The question considered is which biaxial strain in the (0001) plane brings the minimum optical phonon frequency of CaH2O2 (P-3m1) to 244.1 cm⁻¹, with a tolerance of 1.0 cm⁻¹. It is answered by PBE+D3(BJ) calculations in VASP. Results exist for the settings 0, +1.5, +3 and +4.5 % only. Intermediate settings were not computed.

Starting at 0 %, the value obtained is 249.8 cm⁻¹.

A value that is too high at the outermost setting leaves only one direction open. This was the outcome of the first run, and the search continued with +3 %, which gave 235.8 cm⁻¹.

From the last two points, a linear estimate puts the target at roughly +1.2 %. The nearest setting is +1.5 %, where the result is 243.7 cm⁻¹.

With this result the target of 244.1 cm⁻¹ is met within the tolerance, and the search ends.

A complete list of the runs described above follows, arranged in the order of execution.

```
strain (%)  min. optical phonon at Γ (cm⁻¹)
0                                     249.8
3                                     235.8
1.5                                   243.7
```